To identify which of 13 sheets that contain tellurium has an energy above the bulk of 0.50 J/m² within 0.01 J/m², we calculate the candidates one at a time with r2SCAN+rVV10 in the unnamed plane-wave code.

We collect the layer spacing of the candidates, taken from earlier calculations, in the following table.

| candidate | form | layer spacing (Å) |
|---|---|---|
| BiSb5Te6Se3 | 2 layers | 10.20 |
| Ge2Sb4Te7Se | 2 layers | 14.03 |
| WMoTe4 | 3 layers | 7.27 |
| SiSbTe3 | 2 layers | 7.23 |
| SnTe | 2 layers | 6.37 |
| Ge2Te3 | 4 layers | 7.08 |
| Ti2Te2C | 2 layers | 6.59 |
| CoMoTeO6 | 2 layers | 8.76 |
| Bi3SbTe5Se | 2 layers | 10.39 |
| CrTe2 | 2 layers | 6.17 |
| InTe | 3 layers | 8.95 |
| Bi4Sb2Te8S | 2 layers | 10.41 |
| GeSnBi4Te8 | 2 layers | 14.08 |

The choice follows a trend from earlier results for sheets that contain tellurium: those with a larger layer spacing mostly show a lower energy above the bulk.

A first calculation for Ge2Te3 gives 0.35 J/m².

This is too low, so we turn to a crystal with a smaller layer spacing: CrTe2, with 6.17 Å, gives 0.50 J/m².

This crystal is the one sought, and the search ends.